The question addressed is which of 8 single layers reaches an in-plane Young's modulus of 143.4 N/m, within 4.0 N/m. The in-plane Young's modulus is obtained candidate by candidate from r2SCAN calculations in the unnamed code. The mean nearest-neighbour distance of each candidate is known from earlier calculations and is listed below.

| candidate | mean nearest-neighbour distance (Å) |
|---|---|
| BP | 1.850 |
| HfTiS4 | 2.461 |
| HfTiSe4 | 2.594 |
| AlGa5Se3S3 | 2.387 |
| HfTiTe4 | 2.814 |
| CoBr2 | 2.589 |
| Y2Se2O | 2.508 |
| In2SeS | 2.589 |

For single layers, earlier results indicate that the in-plane Young's modulus is mostly lower where the mean nearest-neighbour distance is larger. This trend is used to choose the next candidate.

Starting with In2SeS, one obtains an in-plane Young's modulus of 56.0 N/m.

This is too low, so a crystal with a smaller mean nearest-neighbour distance is taken next. The choice is AlGa5Se3S3, with a mean nearest-neighbour distance of 2.387 Å, and it gives 81.9 N/m.

The last two results, joined by a straight line, point to a mean nearest-neighbour distance of about 1.907 Å. Calculation for the nearest remaining candidate, BP with 1.850 Å, returns 143.5 N/m.

Accordingly, this is the crystal sought, and the search is concluded.